Which of 9 crystals that contain indium has a formation energy of -0.7602 eV/atom, within 0.1000 eV/atom? We calculate the formation energy for one candidate at a time, with MACE-MPA-0 in MACE 0.3.16. Past calculations have worked out the volume per atom for each of these crystals. The table below collects them.

| candidate | volume per atom (Å³) |
|---|---|
| ScInO2 (P6_3/mmc) | 14.8 |
| GaIn3As2P2 (P3m1) | 26.7 |
| Li2In2SiGe3O12 (P1) | 12.4 |
| InNiCu2 (F-43m) | 13.9 |
| AlIn3Sb4 (P-43m) | 34.4 |
| Sc2Al4GaInO12 (P1) | 11.4 |
| GaInSe3 (R32) | 24.3 |
| In3Ag2 (P-3m1) | 23.8 |
| LiMg2In2Ir3 (P-4m2) | 16.4 |

A rule of thumb guides the next pick. In earlier results for crystals that contain indium, those with a larger volume per atom mostly have a higher formation energy.

First up is InNiCu2, with a formation energy of -0.0124 eV/atom.

That is too high. So the next crystal should have a smaller volume per atom. We pick Sc2Al4GaInO12, with 11.4 Å³. It gives -2.9481 eV/atom.

A linear estimate points to a volume per atom near 13.3 Å³. The nearest remaining candidate is Li2In2SiGe3O12, with 12.4 Å³. Its result is -2.0633 eV/atom.

The search ends here without a match. Going by the results so far and the rule behind the search, the wanted crystal should have a volume per atom between 12.4 Å³ and 13.9 Å³. None of the untried candidates falls in that range. The closest result came from InNiCu2, at -0.0124 eV/atom.